Selecting a crystal with a prescribed Young's modulus from crystals that contain platinum

Which of 9 crystals that contain platinum has a Young's modulus of 185.54 GPa, within 2.00 GPa? The Young's modulus is calculated with PET-OMat-S in UPET for one candidate at a time.

Earlier calculations provide the volume per atom for all candidates. These values are collected below.

```
candidate	structure	volume per atom (Å³)
Mn2Co3Pt3	Pmm2	13.1
FeNi4Pd2Pt	P4mm	12.8
Fe3CoNi5Pt3	Pmm2	12.4
Co2Ni4PtIrSi8	Pm	12.8
MnNi4Pt2Ru	Pmm2	12.8
Al6NiPtRh4	P4/mmm	13.5
GdYPt2Pb2	R3m	25.9
Fe2CoNi4Pt	Pmmm	11.7
Pt6Si3Ge	C2/m	15.6
```

Among crystals that contain platinum, a larger volume per atom mostly goes with a smaller value of Young's modulus, according to earlier results. The search makes use of this.

Starting with MnNi4Pt2Ru, the Young's modulus is found to be 218.04 GPa. This result is too high, so the next candidate has a larger volume per atom: Pt6Si3Ge, with 15.6 Å³. It gives 175.30 GPa. A linear estimate from the last two results puts the target near a volume per atom of 14.9 Å³. The nearest remaining candidate is Al6NiPtRh4 (13.5 Å³), which yields 179.32 GPa. This result is too low, so the next candidate has a smaller volume per atom: Mn2Co3Pt3, with 13.1 Å³. It gives 185.19 GPa. At 185.19 GPa, the result for Mn2Co3Pt3 satisfies the target, and the search ends here.